Problem: at which biaxial strain in the (0001) plane does the mean nearest-neighbour distance of Sc2AlBiO6 (R3) reach 1.9978 Å, within 0.0020 Å? We answer this with PBEsol calculations in GPAW 26.7.0. Calculations are available only at the following settings: -2, -1, 0, +1 and +2 %.

At +1 %, the first result is 2.0175 Å. Recall that stretching a crystal usually moves its atoms apart. The value so far being too high, the next run takes 0 %, and the result is 2.0076 Å. Fitting a straight line to the last two results puts the target at roughly -1.0 %. Running at -1 %, the nearest setting, gives 1.9986 Å. That value lies close enough to the target of 1.9978 Å, and the search stops after three runs.